We searched 11 crystals that contain indium for a formation energy of -0.90 eV/atom within 0.03 eV/atom, calculating one candidate at a time with PBEsol in VASP. Below are the volumes per atom of the candidates, as found in earlier calculations.

```
candidate      structure  volume per atom (Å³)
ScGaInN3            P3m1                 11.06
GaIn4Sb2P3           R3m                 27.84
InCu4Pd            F-43m                 13.34
In4SbP3            I-42m                 27.46
InNi3CuAg           P3m1                 13.02
Zn4In2CuAgSe8       Amm2                 24.01
YAl2InN4             R3m                 10.88
Al2GaIn2N5         I-4m2                 12.49
GaIn3Sb3N           Amm2                 27.47
In3NiPd             P3m1                 18.52
Ga3InAsP3             Cm                 21.94
```

For crystals that contain indium, earlier results mostly pair a larger volume per atom with a higher formation energy, and this guides the search.

We start with InCu4Pd, which gives -0.10 eV/atom. Too high. Next is YAl2InN4, with the smaller volume per atom of 10.88 Å³, giving -0.92 eV/atom. This lies close enough to the target of -0.90 eV/atom, which makes this crystal the answer.